This search went through 8 crystals that contain aluminium to find one with an elastic constant C44 of 87 GPa, within 2 GPa, with the elastic constant C44 obtained for each candidate in turn from PET-OMat-S calculations in UPET 0.3.1. For each candidate, the volume per atom was available from previous calculations. These values are listed here.

```
candidate  structure  volume per atom (Å³)
LaAl2BiO6         R3                 11.20
Al2Cu5Rh        R-3m                 12.72
AlNi2Ag      Heusler                 13.10
Al5P2N3         R-3m                 11.17
Al7Cd         P4/mmm                 17.40
AlCuIr2         P3m1                 13.94
AlCuPt2       I4/mmm                 14.09
Al2Co2Cu3        R3m                 12.40
```

Previous results for crystals that contain aluminium pointed to a lower elastic constant C44 in those with a larger volume per atom, and this served as the guide for the search.

First, Al2Co2Cu3 was calculated, giving an elastic constant C44 of 50 GPa.

That was too low, so a crystal with a smaller volume per atom came next: Al5P2N3, whose volume per atom was 11.17 Å³. It gave 106 GPa.

Drawing a straight line through the last two results gave a volume per atom of about 11.59 Å³ for the target. We chose LaAl2BiO6, whose volume per atom of 11.20 Å³ was nearest among those left, and obtained 87 GPa.

This was the crystal in question, found after three runs.